For MgF2 (rutile), we look for the strain along [110] under uniaxial stress that gives a minimum direct gap of 6.93 eV within 0.01 eV, using PBEsol+D3 calculations in GPAW 26.7.0. Runs are possible only at -0.8, 0, +0.8 and +1.6 %, and the search therefore stays within this set.

The first run, at 0 %, gives 6.96 eV. This is too high, and one run does not show which way to go, so we make a second run at -0.8 %. It gives 6.99 eV. A linear estimate from the last two runs places the target near +0.80 %. We run at +0.8 %, the closest setting available, and obtain 6.93 eV. This is close enough to the target of 6.93 eV, and the protocol ends after three runs.